Among 9 single layers, which one has an effective electron mass equal to 0.494 mₑ, to within 0.020 mₑ? We answer this by calculating the effective electron mass of candidates in turn, using PBEsol in GPAW 26.7.0. From earlier calculations, the band gap of each candidate is already known, as listed below.

```
candidate,band gap (eV)
BiSb3Te4S2,0.7
SbAs3Te3Se3,0.6
GeSnSb4S8,0.4
CdS,0.7
In2SbBr,1.1
BiSbAs2Te3Se3,0.6
Mg2IBr3,3.4
Mo3Se2S4,1.7
SnBi2Te4,0.7
```

In earlier results for single layers, those with a larger band gap have mostly had a larger effective electron mass, so we choose candidates with this in mind.

Take In2SbBr first. Its calculated effective electron mass is 0.441 mₑ.

That is too low, so we turn to a crystal with a larger band gap: Mo3Se2S4, whose band gap is 1.7 eV. It gives 0.511 mₑ.

With this result we have found the crystal sought, and the search ends.